Which of 14 crystals of space group P3m1 that contain selenium has a density of 7.798 g/cm³, to within 0.200 g/cm³? The density is calculated for one candidate at a time, with r2SCAN+rVV10 in the unnamed plane-wave code.

The table below lists the mean atomic mass of each candidate, which is already known.

| candidate | mean atomic mass (u) |
|---|---|
| NbW3Te4Se4 | 122.56 |
| Bi5SbTe3Se3 | 148.86 |
| GeSn2Se2S | 83.34 |
| Ta2Re2Te7Se | 142.21 |
| ScGe2SbSe5 | 78.54 |
| Hf2SeS3 | 88.69 |
| WMo3Te6Se2 | 116.27 |
| MgZn5Te3Se3 | 80.91 |
| VW3Te4Se4 | 119.06 |
| GaGeBi3Se7 | 110.17 |
| Hf2TeSe2S | 112.43 |
| Zn5PbTe3Se3 | 96.15 |
| Mg2Cd4Se5S | 77.10 |
| TaW3Te4Se4 | 129.90 |

In earlier results for crystals of space group P3m1 that contain selenium, crystals with a higher mean atomic mass have usually had a higher density. The search makes use of this trend. Our first candidate, VW3Te4Se4, gives 8.560 g/cm³. Too high. A lower mean atomic mass should help, so GaGeBi3Se7 is next, with a mean atomic mass of 110.17 u. It gives 6.966 g/cm³. From a straight line through the two most recent results, we need a mean atomic mass of about 114.81 u. WMo3Te6Se2, with 116.27 u, is the closest of the remaining candidates and gives 7.933 g/cm³. That matches the target of 7.798 g/cm³ within the tolerance, and the search is complete after three runs.